The search covers 14 crystals that contain lithium. Its aim is a band gap of 1.00 eV, within 0.20 eV. Each step is one calculation with r2SCAN in GPAW 26.7.0. Earlier calculations provide the formation energy for all candidates. The table gives them.

```
candidate        structure  formation energy (eV/atom)
KLi2Sb             Heusler                     -0.6265
Li2AgPSe4            I-42m                     -0.6423
Li2AgSb              F-43m                     -0.5019
Rb2Li2SeS             Pmm2                     -1.3898
LiZn3             P6_3/mmc                     -0.1528
CsRb3Li2In2Cl12        R3m                     -1.9356
LiCuH2              P4/mmm                     -0.0957
Li4Mg2Sn2SeS7           P1                     -1.2249
Li2CdSi              P-6m2                      0.3261
Li2IBr              P4/mmm                     -1.6390
Li6SbAs             P4/mmm                     -0.7410
LiBi                  R-3m                     -0.3551
Li4CdP2               R-3m                     -0.6205
Li5PS4Cl2             Amm2                     -1.4008
```

Earlier results for crystals that contain lithium show a trend. Those with a higher formation energy mostly have a smaller band gap. This guides the choice of candidate.

1. The calculation for LiBi comes first. Its band gap is 0.00 eV.
2. The result falls short. Next comes Li6SbAs, with a lower formation energy of -0.7410 eV/atom. The calculation gives 1.21 eV.
3. If the last two results are joined by a straight line, the target corresponds to a formation energy of roughly -0.6740 eV/atom. Among those not yet calculated, Li2AgPSe4 (-0.6423 eV/atom) is nearest, and the result is 1.62 eV.
4. The step to Li2AgPSe4 went the wrong way. The rule of thumb does not always hold. The formation energy is one factor among others. Since the result exceeds the target, the next candidate has a higher formation energy. We take Li2AgSb (-0.5019 eV/atom) and find 0.67 eV.
5. The linear estimate from the last two results is a formation energy of roughly -0.5507 eV/atom. Li4CdP2, with -0.6205 eV/atom, is the closest of those left, and its result is 0.86 eV.

The candidate Li4CdP2 meets the target with 0.86 eV. The search took five runs.